This entry tracks a search for the share of Ga replaced by Al that brings the Poisson's ratio of Ga2Au (antifluorite) to 0.369, within 0.005, using PET-OMAD-S calculations in UPET. Calculations are available only at the following settings: 0, 37.5, 50, 75 and 100 %.

A first calculation at 50 % yields 0.403. The result lies above the target. To learn which way to move, a second run was made at 100 %, and it gives 0.340. A straight line through the last two runs reaches the target at about 77 %. The nearest available setting is 75 %, which gives 0.366. This is within the tolerance of the target, so the search stops here after three runs.